### Finding the strain along [100] under uniaxial stress that gives Ta2W2CN (P2/m) a chosen uniaxial stress

The question: at which strain along [100] under uniaxial stress does the uniaxial stress of Ta2W2CN (P2/m) reach 4.79 GPa, within 0.50 GPa? Calculations with MACE-MPA-0 in MACE 0.3.16 answer it. Only the settings -1.5, -0.75, +0.75 and +1.5 % are open to us.

At -1.5 %, the first run yields -4.59 GPa. At this point the value is too low. A known fact helps here: more stretching needs more tensile stress. It points the search toward -0.75 %. The value for -0.75 % is -2.28 GPa. A linear estimate from the last two runs points to about +1.55 %. The closest setting we can use is +1.5 %. The result there is 4.59 GPa. The target was 4.79 GPa. This result lies within the tolerance, so we stop after three runs.